### Finding the strain along [110] under uniaxial stress for a set uniaxial stress in BP (zinc blende)

The task is to find the strain along [110] under uniaxial stress that brings the uniaxial stress of BP (zinc blende) to 3.7 GPa, within 0.8 GPa. Each run uses PBE0 in VASP 6.6.1. Runs are possible at -2, -1, +1 and +2 % only.

At -1 %, the first calculation gives -4.2 GPa. The current value is too low. It is known that more stretching needs more tensile stress. This points the search to +1 %, and the run there gives 4.0 GPa.

This result is close enough to 3.7 GPa, and the search ends after two runs. Between the runs, interpolation gives about +0.93 % for exactly 3.7 GPa.